We ask at which share of Sr replaced by Pb the Debye temperature of SrSe (rock salt) reaches 245.32 K, within 5.00 K. PET-OMAD-S calculations in UPET 0.3.1 answer this. Calculations are available only at 0, 25, 75 and 100 %.

A first run at 0 % yields 255.19 K.

The search began at an end of the available settings. That result exceeds the target. The next candidate is 25 %, on the only side left. It yields 228.88 K.

Results for 0 % and 25 % enclose the target of 245.32 K. These settings are neighbours, and both miss the tolerance. The best result is 255.19 K, for 0 %. Interpolating linearly gives an estimate of about 9 %.